We search among 16 crystals that contain nitrogen for one with a minimum direct gap of 4.240 eV within 0.200 eV, computing one candidate at a time with HSE06 in the unnamed code. The structures come from a prior relaxation with rVV10.

For each candidate we already know the mean atomic mass, given below:

<table>
<tr><th>candidate</th><th>structure</th><th>mean atomic mass (u)</th></tr>
<tr><td>AlGa2BN4</td><td>Cm</td><td>29.2</td></tr>
<tr><td>InBN2</td><td>C2/m</td><td>38.4</td></tr>
<tr><td>InB3N4</td><td>Amm2</td><td>25.4</td></tr>
<tr><td>AlB3N4</td><td>Amm2</td><td>14.4</td></tr>
<tr><td>B2PN</td><td>Imm2</td><td>16.7</td></tr>
<tr><td>B3SbN2</td><td>P6_3/mmc</td><td>30.4</td></tr>
<tr><td>AlB2N3</td><td>Amm2</td><td>15.1</td></tr>
<tr><td>AlBN2</td><td>Amm2</td><td>16.5</td></tr>
<tr><td>AlGaBN3</td><td>P-3m1</td><td>24.9</td></tr>
<tr><td>BN</td><td>P-6m2</td><td>12.4</td></tr>
<tr><td>ScB3N4</td><td>Amm2</td><td>16.7</td></tr>
<tr><td>BSbN2</td><td>C2/m</td><td>40.1</td></tr>
<tr><td>AlB3N4</td><td>C2/m</td><td>14.4</td></tr>
<tr><td>AlGaBN3</td><td>Amm2</td><td>24.9</td></tr>
<tr><td>AlBN2</td><td>C2/m</td><td>16.5</td></tr>
<tr><td>AlB2N3</td><td>R32</td><td>15.1</td></tr>
</table>

Among crystals that contain nitrogen, a higher mean atomic mass has mostly gone together with a smaller minimum direct gap in earlier results, and the search makes use of this.

For AlGaBN3 (P-3m1), the first candidate, we obtain a minimum direct gap of 2.680 eV.

The result lies below the target. We move to a lower mean atomic mass and choose AlBN2 (Amm2) (16.5 u), which yields 3.988 eV.

This is too low, so we take a crystal with a lower mean atomic mass next: AlB2N3 (Amm2), whose mean atomic mass is 15.1 u. It gives 3.837 eV.

Against the rule of thumb, AlB2N3 (Amm2) takes us further from the target, so the mean atomic mass alone does not decide. The search goes on. To raise the result, we pick BN, whose mean atomic mass is lower at 12.4 u. The calculation gives 5.800 eV.

Since the result is too high, we go to a higher mean atomic mass: AlB3N4 (Amm2), at 14.4 u, gives 4.229 eV.

This crystal matches the target of 4.240 eV, and the search stops after five runs.